This brief searches 11 crystals of four elements for a density of states near the Fermi level of 0.250 states/eV per atom within 0.020 states/eV per atom. Candidates are calculated one by one with PBE+D3 in VASP. The geometries used were relaxed with PBE+D3(BJ) in advance.

Known values of mean atomic mass for all candidates are as follows.

```
candidate    structure  mean atomic mass (u)
GaAgSeS           P3m1                    72
CdAg2GeO4        P-3m1                    58
Ga2Hg2TeSe3       P3m1                   113
Al2B2SbN3          R3m                    30
Li2SiPbO4         Pmmm                    39
Na2Ga2TeSe3       P3m1                    69
Na2SiPbO4         Pmmm                    43
Ag2SiPbO4         Pmmm                    64
CdAu2GeO4        P-3m1                    80
NaGaSeS           P3m1                    51
K2SiPbO4          Pmmm                    47
```

In crystals of four elements, as earlier results show, a higher density of states near the Fermi level mostly accompanies a higher mean atomic mass. The search uses this as a guide.

The first candidate is GaAgSeS, with a density of states near the Fermi level of 0.401 states/eV per atom. That is too high. The next candidate has a lower mean atomic mass: NaGaSeS (51 u), which gives 0.586 states/eV per atom. Contrary to the rule of thumb, the result for NaGaSeS moves away from the target, so the mean atomic mass is only a rough guide. The search continues. As the value is above the target, Al2B2SbN3 is chosen next for its lower mean atomic mass of 30 u. It yields 0.106 states/eV per atom. A straight line through the last two results puts the target at a mean atomic mass of about 36 u. Of those left, Li2SiPbO4 comes nearest (39 u) and gives 0.077 states/eV per atom. Li2SiPbO4 runs against the expected trend and moves away from the target. Other factors besides the mean atomic mass play a part. The search continues. As the value is below the target, K2SiPbO4 is chosen next for its higher mean atomic mass of 47 u. It yields 0.256 states/eV per atom. The search ends with this crystal, which meets the target after five runs.